At what share of Ge replaced by Zr does SiGe3O8 (P2/m) reach a density of 5.5 g/cm³, to within 0.1 g/cm³? Calculations with PBEsol in VASP can settle this. You can't pick an arbitrary value here. Runs are possible only at 0, 33.3, 66.7 and 100 %.

Starting at 100 %, the run gives 5.2 g/cm³. Since the opening run sat at an extreme of the available settings and fell short, there is only one direction left to go. The next choice is therefore 66.7 %, which gives 5.3 g/cm³. A linear estimate from the last two runs says about 0 %. So the next run is at 0 %, the nearest available, giving 5.7 g/cm³. The linear estimate through the last two runs is about 33 %. Running the nearest setting, 33.3 %, gives 5.5 g/cm³. That meets the target within the tolerance, and the search ends here.

For reference, here are all the runs described above, in the order they were made:

| share replaced (%) | density (g/cm³) |
|---|---|
| 100 | 5.2 |
| 66.7 | 5.3 |
| 0 | 5.7 |
| 33.3 | 5.5 |